This page records a search for the pressure at which the lattice parameter a of Al (fcc) comes to 3.95 Å, with a tolerance of 0.01 Å. All runs use PBEsol in SIESTA. The runs are restricted to 0, 4, 8, 12 and 16 GPa. No other settings can be used.

The search begins with a run at 0 GPa, giving 4.01 Å. So far the result is too high, and we know that pressure usually shortens the lattice parameters. That points to 8 GPa as the next setting. It gives 3.91 Å. The linear estimate based on the last two results is about 4.8 GPa, so the next run is at 4 GPa, the nearest available setting. It gives 3.95 Å. This meets the target of 3.95 Å within the tolerance, so no further runs are needed.